Tuning the in-plane stress of SrNb2C2 (P2/m) through the biaxial strain in the (010) plane

We searched for the biaxial strain in the (010) plane that gave SrNb2C2 (P2/m) an in-plane stress of −2.15 GPa, within 0.50 GPa. The calculations used SevenNet-l3i5 in SevenNet 0.13.0. The available settings were -2, -1, +1 and +2 %. No others could be used.

The first run was at +2 %. It gave 4.30 GPa. So far the result was too high. It is known that more stretching needs more tensile stress. That pointed to +1 % as the next setting. The run gave 2.26 GPa.

The linear estimate from the last two runs was about −1.2 %. The nearest setting we could use was −1 %. There the value was −2.48 GPa. This was within the tolerance. The search stopped.